Matching a target mean nearest-neighbour distance in Pt (fcc) through the share of Pt replaced by Cu

Using MACE-MPA-0 in MACE, I searched for the share of Pt replaced by Cu at which Pt (fcc) has a mean nearest-neighbour distance of 2.571 Å, within 0.010 Å. Settings other than 0, 25, 50, 75 and 100 % could not be run, so only those values are covered.

I began at 25 % and got 2.750 Å. That is too high, and one run doesn't show which way to go, so the second run is at 50 %. It gives 2.663 Å.

From a linear estimate through the last two runs, the target should be near 76 %. The closest available setting, 75 %, gives 2.638 Å. Right direction, not far enough. Going further to 100 % gives 2.574 Å. With that, the target is met within tolerance and no further runs are needed.